The task is to find, among 15 crystals of space group P-3m1, a crystal with a minimum direct gap of 1.40 eV, within 0.10 eV. Candidates are calculated one after another with r2SCAN+D3(BJ) in VASP 6.6.1.

The volume per atom of each candidate is known from earlier calculations and is listed in the following table.

<table>
<tr><th>candidate</th><th>volume per atom (Å³)</th></tr>
<tr><td>ZrHf4Se10</td><td>25.17</td></tr>
<tr><td>BSe</td><td>16.22</td></tr>
<tr><td>Al2TeSe</td><td>27.96</td></tr>
<tr><td>HfPtS4</td><td>20.49</td></tr>
<tr><td>BTe</td><td>21.05</td></tr>
<tr><td>HfSn4Se10</td><td>26.08</td></tr>
<tr><td>Ga2SeS</td><td>22.96</td></tr>
<tr><td>BS</td><td>13.78</td></tr>
<tr><td>ZnCd2Cl6</td><td>23.37</td></tr>
<tr><td>La2SeO2</td><td>20.51</td></tr>
<tr><td>SiP</td><td>20.41</td></tr>
<tr><td>Mg2In2Te2Se3</td><td>28.15</td></tr>
<tr><td>CaH2O2</td><td>10.49</td></tr>
<tr><td>Zr3Se4S2</td><td>24.57</td></tr>
<tr><td>Hf2Se3S</td><td>24.44</td></tr>
</table>

Since earlier results for crystals of space group P-3m1 show that a larger volume per atom mostly comes with a smaller minimum direct gap, the candidates are chosen with this in mind. For HfPtS4, taken first, the result is 1.60 eV. Too high. We move to a larger volume per atom and take BTe, whose volume per atom is 21.05 Å³. The result is 2.81 eV. Against expectation, the result for BTe is further from the target than before. Other factors besides the volume per atom must play a role. We continue. Since the value lies above the target, HfSn4Se10 follows, with its larger volume per atom of 26.08 Å³. It yields 1.25 eV. A straight line through the last two results puts the target at a volume per atom of about 25.60 Å³. Of the remaining candidates, ZrHf4Se10 comes nearest (25.17 Å³), and it gives 1.41 eV. With this value the target of 1.40 eV is met within the tolerance, and this crystal is taken as the one sought.